Calculations with RPBE in VASP seek the thickness of a hydrogen-capped film with (001) faces at which the band gap of Ge (diamond) equals 0.664 eV, within 0.080 eV. Before the calculations, all structures were relaxed with PBE. The possible settings are 4.3, 8.6, 13 and 17.3 Å. Values between them were not calculated.

The search starts at 17.3 Å. This gives 0.455 eV.

A result that is too low at an extreme setting leaves settings on one side only. The search therefore continued with 13 Å. This run gave 0.717 eV.

This is close enough to the target. The search took two runs in all.